# TaC (rock salt): choice of share of Ta replaced by Nb for a target mean nearest-neighbour distance

The target is a mean nearest-neighbour distance of 2.2525 Å for TaC (rock salt), with a tolerance of 0.0007 Å. The setting varied is share of Ta replaced by Nb. Each run is a PET-OMat-S calculation in UPET. Only 0, 25, 50, 75 and 100 % can be used as settings.

First run: 2.2491 Å at 75 %. This is too low. One run does not show which way to go, so a second run is made at 100 %. It gives 2.2523 Å. The result meets the target within the tolerance. No further runs are needed.